We look for the share of As replaced by P that gives YAs (rock salt) a density of 4.97 g/cm³, to within 0.06 g/cm³, using PBEsol in Quantum ESPRESSO 7.5. The only settings we can calculate are 0, 33.3, 66.7 and 100 %.

We start at 100 % and get 4.53 g/cm³. Since the first run already uses an extreme setting and its value is too low, the search can only move one way. 33.3 % is next and gives 5.35 g/cm³. We fit a straight line to the last two runs, which hits the target near 64 %. The run at 66.7 %, closest to that, gives 4.95 g/cm³. The result falls within the tolerance, and the search ends.